For CaTi2PbO6 (P4mm), the aim is a mean nearest-neighbour distance of 1.995 Å, within 0.001 Å. The strain along [100] under uniaxial stress is varied, and each setting is calculated with AM05 in SIESTA 5.4.2. Runs can be carried out at -1.5, -1, -0.5 and 0 %, and at no other setting.

The initial run is made at -0.5 % and gives 1.999 Å. The value so far is too high. It is known that stretching a crystal usually moves its atoms apart. The next run therefore uses -1 %, which gives 1.995 Å. This meets the target of 1.995 Å within the tolerance. Two runs were needed in total.